**Determination of the strain along [010] under uniaxial stress that yields a target volume per atom in PtIrW2 (Pmm2)**

For PtIrW2 (Pmm2), the strain along [010] under uniaxial stress is sought that yields a volume per atom of 15.097 Å³, with a tolerance of 0.010 Å³. Answers are obtained from r2SCAN calculations carried out with VASP 6.6.1. In the present work, only the settings 0, +1, +2 and +3 % were accessible to calculation.

At +3 %, the first result is 15.347 Å³. The value obtained so far is too high. Since stretching a crystal usually gives it more volume, the next run used +1 %, which gave 15.178 Å³. From a linear estimate through the last two points, the target is expected near 0.0 %. We therefore run at 0 %, the closest available setting, and obtain 15.101 Å³. This falls within the tolerance, and the search is accordingly concluded.